### Solution: the biaxial strain in the (0001) plane needed for a given density of CaZnCdSb2 (P3m1)

The task is to find the biaxial strain in the (0001) plane at which CaZnCdSb2 (P3m1) has a density of 5.75 g/cm³, to within 0.01 g/cm³. The density is calculated with PBEsol in GPAW. The available settings are -2, -1, 0, +1 and +2 %, and no other values can be run.

At 0 %, the first calculation gives 5.82 g/cm³.

It is known that stretching a crystal usually lowers its density. Since the value so far is too high, this points the search toward +2 %, and that setting gives 5.68 g/cm³.

A linear estimate based on the last two runs gives about +1.0 %. Running at the nearest setting, +1 %, yields 5.75 g/cm³.

This is within the tolerance of the target, so the search ends here.